Task: find the strain along [001] under uniaxial stress at which CuO (P4_2/mmc) has a minimum optical phonon frequency of 119.12 cm⁻¹ (tolerance 0.80 cm⁻¹). Calculations are run with CHGNet 0.3.0 in the chgnet package. The available settings are limited to -1.2, 0, +1.2 and +2.4 %.

At +1.2 %, 127.68 cm⁻¹ is obtained. Result too high. A second setting, −1.2 %, is tested to fix the direction. It gives 134.73 cm⁻¹. Wrong direction. A run on the other side, at +2.4 %, gives 119.67 cm⁻¹. The value is within the tolerance, and the search was stopped here, after three runs.